## Search over biaxial strain in the (010) plane for a set density in Si3GeO8 (Immm)

This brief seeks the biaxial strain in the (010) plane that brings the density of Si3GeO8 (Immm) to 4.49 g/cm³ within 0.01 g/cm³, using rigid-ion Morse in LAMMPS. Only the following settings can be calculated: -1.5, 0, +1.5 and +3 %.

First run: 4.57 g/cm³ at 0 %. The value so far is too high. Since stretching a crystal usually lowers its density, the next setting is +3 %, which gives 4.41 g/cm³. From the last two runs, a linear estimate places the target at roughly +1.5 %. The run at +1.5 %, the nearest setting, yields 4.49 g/cm³. That meets the target of 4.49 g/cm³ within the tolerance, and the search stops after three runs.